Selecting from crystals that contain aluminium a crystal with a wanted Debye temperature

Exercise: which of 10 crystals that contain aluminium has a Debye temperature of 326 K, within 20 K? The Debye temperature is calculated with PET-OMat-S in UPET, one candidate at a time. From earlier calculations, the candidates have the following values of mean nearest-neighbour distance.

```
candidate      structure  mean nearest-neighbour distance (Å)
AlNiPdBi          Pmn2_1                                 2.59
AlGaAu      half-Heusler                                 2.65
AlGaIn2Sb4           R3m                                 2.74
Al2NiCu3O6          C2/m                                 1.87
AlGa4P4N             R3m                                 2.25
Sc3AlInN5            R3m                                 2.22
AlNiPt              I4mm                                 2.50
Al2Ni5Cu          I4/mmm                                 2.51
Al3CoNiCu           P4mm                                 2.50
LaLuAl2O6          P-3m1                                 1.95
```

Earlier results for crystals that contain aluminium show that a larger mean nearest-neighbour distance mostly goes with a lower Debye temperature. This guides the choice.

We start with Al2NiCu3O6: 588 K. Too high, so the next pick has a larger mean nearest-neighbour distance: AlGa4P4N, 2.25 Å, giving 430 K. Since the value is too high, AlNiPt follows, its mean nearest-neighbour distance being larger at 2.50 Å. It yields 327 K. Its value matches 326 K within the tolerance, so this is the crystal looked for.